# Screening of crystals that contain tin with respect to volume per atom

For a set of 10 crystals that contain tin, a candidate with a volume per atom of 22.78 Å³, within 0.30 Å³, was sought. The calculations were performed with VASP 6.6.1 and PBE, one candidate at a time. For each candidate, the mean atomic mass is already known and is given in the table below.

| candidate | structure | mean atomic mass (u) |
|---|---|---|
| Y4Sn3N4 | P-43m | 70 |
| CoSn | WC type | 89 |
| Sr4SnN4 | P-1 | 58 |
| SnSe3 | P6_3/mmc | 89 |
| Sn3SbSe | Pm-3m | 111 |
| SnBi2O5 | P4/mmm | 77 |
| Ca3Sn3N2 | P4/mmm | 63 |
| SnH2 | P4/mmm | 40 |
| Sn3O | P6_322 | 93 |
| SnH | CsCl type | 60 |

Among crystals that contain tin, a higher mean atomic mass has been found in earlier results to go mostly with a larger volume per atom, and the selection was guided accordingly. Initially, SnH2 was calculated, and its volume per atom was found to be 11.88 Å³. A crystal with a higher mean atomic mass was required, since the result was too low. For SnBi2O5, with 77 u, the calculation yielded 18.23 Å³. A straight line through the last two results put the target at a mean atomic mass of about 104 u. Of the candidates left, Sn3SbSe came nearest, at 111 u, and gave 36.99 Å³. Since the value exceeded the target, CoSn, with a lower mean atomic mass of 89 u, was calculated next, yielding 16.68 Å³. According to a linear estimate, the target corresponded to a mean atomic mass of about 96 u. The next candidate was Sn3O (93 u), which gave 22.87 Å³. With this value, the crystal sought was found, and no further candidates were examined.